This search looks among 9 films with (11-20) faces for a surface energy of 0.29 J/m² within 0.04 J/m². Each candidate is calculated in turn with PBE in the unnamed code. Listed here is mean nearest-neighbour distance for the candidates, as found in earlier calculations.

```
candidate          crystal structure   film  mean nearest-neighbour distance (Å)
MgTiO3(11-20)                    R-3  7.6 Å                                 1.89
ZrCdSeC(11-20)                  P3m1  8.0 Å                                 2.30
AlInO3(11-20)                    R3m  6.6 Å                                 1.89
SnC(11-20)                      P3m1  3.6 Å                                 1.86
GaIn4Sb5(11-20)                  R3m  7.0 Å                                 2.81
MoSiC2(11-20)                   P3m1  6.2 Å                                 1.88
Be3CdTe2S2(11-20)                R3m  5.9 Å                                 2.23
GaInN2(11-20)                    R3m  6.8 Å                                 1.96
SnPbSeS(11-20)                   R3m  6.4 Å                                 2.66
```

Guiding the choice is a rule from earlier results for films with (11-20) faces: as mean nearest-neighbour distance rises, surface energy mostly falls. A first calculation on AlInO3(11-20) yields 1.13 J/m². Too high. Next is ZrCdSeC(11-20), whose mean nearest-neighbour distance of 2.30 Å is larger, with a result of −0.17 J/m². Next, Be3CdTe2S2(11-20) is chosen, since its mean nearest-neighbour distance of 2.23 Å lies nearest to the 2.15 Å given by a straight line through the last two results. It gives 0.30 J/m². With this result the crystal that was looked for has been found.